Which of 9 crystals that contain oxygen has a minimum direct gap of 11.9 eV, within 0.1 eV? We calculate the minimum direct gap with Hartree-Fock in VASP, one candidate at a time. The atomic positions and cell shapes were relaxed in advance, using HSE06. The mean atomic mass of the candidates is already available and is listed here.

| candidate | structure | mean atomic mass (u) |
|---|---|---|
| ScAgO2 | P6_3/mmc | 46.2 |
| Nb2MoO8 | Cmm2 | 37.3 |
| In2Ge2O7 | C2/m | 44.3 |
| Ba3PbO4 | Amm2 | 85.4 |
| InAgO2 | P6_3/mmc | 63.7 |
| AlAgO2 | P6_3/mmc | 41.7 |
| ZrO2 | P2_1/c | 41.1 |
| Ba3CdO4 | Amm2 | 73.5 |
| Ba3SnO4 | Amm2 | 74.3 |

Among crystals that contain oxygen, a higher mean atomic mass usually goes with a smaller minimum direct gap, according to earlier results. This helps us decide which candidate to try next.

1. Our first calculation is for InAgO2, with a result of 10.8 eV.
2. That is too low, so next we take a crystal with a lower mean atomic mass: In2Ge2O7, whose mean atomic mass is 44.3 u. It gives 12.8 eV.
3. We are too high, which points to a crystal with a higher mean atomic mass. With 46.2 u, ScAgO2 fits, and it gives 11.9 eV.

So this crystal is the one we were searching for, and we can stop here.